## Finding the pressure that gives I (I4/mmm) the volume per atom I want

To find the pressure at which I (I4/mmm) has a volume per atom of 34.594 Å³ (within 0.300 Å³), I ran a series of rev-vdW-DF2 calculations with VASP. Only 0, 2, 4 and 6 GPa are available as settings for the runs.

The search begins at 0 GPa, which gives 37.918 Å³. At this point the result is too high. We know that pressure lowers the volume per atom, so the search moves to 4 GPa, and that run gives 32.674 Å³.

Drawing a straight line through the two most recent points puts the target near 2.5 GPa, so the next run is at 2 GPa, the closest setting available, and it yields 34.646 Å³. That meets the target within the tolerance, so we can stop here.